Target: mean nearest-neighbour distance of 2.044 Å, tolerance 0.030 Å. Candidates: 15 crystals that contain lithium. Method: PBEsol. Program: CP2K 2026.2. Calculations are made one candidate at a time.

For guidance, the previously known mean atomic mass of each candidate is listed.

```
candidate    structure  mean atomic mass (u)
Li2SnPbTe4         I-4                106.27
KLiNb2O6            C2                 32.78
Li3InF6          Fm-3m                 24.96
LiPd2Pb        Heusler                106.75
LiGa2Pt        Heusler                 85.37
LiAs            P4/mmm                 40.93
LiIn2Ru        Heusler                 84.41
RbLiGe2           Imm2                 59.42
KLiSe           P4/nmm                 41.67
BaLi2I4          P-42m                 94.12
LiMg2Sc3In2      P-4m2                 52.51
Li5BrCl4          Immm                 25.64
LiCoO2            R-3m                 24.47
Li2TiAl        Heusler                 22.18
Li2GaPd          F-43m                 47.51
```

Earlier results for crystals that contain lithium show that those with a higher mean atomic mass mostly have a larger mean nearest-neighbour distance. This guides the choice of candidates. Candidate 1: Li2SnPbTe4. Calculated mean nearest-neighbour distance: 2.814 Å. The value is too high. KLiNb2O6, with its lower mean atomic mass of 32.78 u, is calculated next and yields 2.037 Å. This crystal is the one sought, and the search ends.